### Determination of the biaxial strain in the (001) plane at which MnZnO2 (Pmc2_1) attains a target mean nearest-neighbour distance

We searched for the biaxial strain in the (001) plane that brought the mean nearest-neighbour distance of MnZnO2 (Pmc2_1) to 2.0133 Å, within 0.0010 Å, using PET-OMat-S calculations performed with UPET. The grid of settings comprised -3, -2, -1 and 0 % only.

The first run, at -2 %, gave 2.0155 Å. The run so far had given a value that was too high. The next setting, -3 %, was taken on the side indicated because stretching a crystal usually moves its atoms apart. It yielded 2.0101 Å. The settings -3 % and -2 % are neighbours, and the target of 2.0133 Å lay between their results. Neither result fell within the tolerance, so the search ended without a match. The closest was -2 % at 2.0155 Å. A linear estimate between the two put the target near -2.4 %.